Question: what strain along [0001] under uniaxial stress gives MoSnS4 (P-6m2) a volume per atom of 19.286 Å³, within 0.040 Å³? The runs below use LDA as implemented in CP2K. Runs are available at 0, +1.5, +3 and +4.5 % and at no other settings.

I start at 0 % and obtain 18.763 Å³. My current result is too low, and stretching a crystal usually gives it more volume. I therefore chose +1.5 % and obtained 19.018 Å³. Drawing a straight line through the last two results puts the target near +3.1 %. At +3 %, the nearest setting, I obtain 19.277 Å³. The value is close enough to 19.286 Å³, so I end the search after three runs.